The aim is to determine the pressure for which TiNbSiGe (Pmmm) attains a lattice parameter a of 3.57 Å, within a tolerance of 0.01 Å. The calculations are carried out in VASP with PBEsol. Calculations are available only at the following settings: 0, 2.5, 5 and 10 GPa.

A first calculation at 0 GPa returns 3.60 Å. So far the result is too high. It is known that pressure usually shortens the lattice parameters. The search therefore moves to 5 GPa, which yields 3.57 Å. This value meets the target of 3.57 Å within the tolerance, which concludes the search.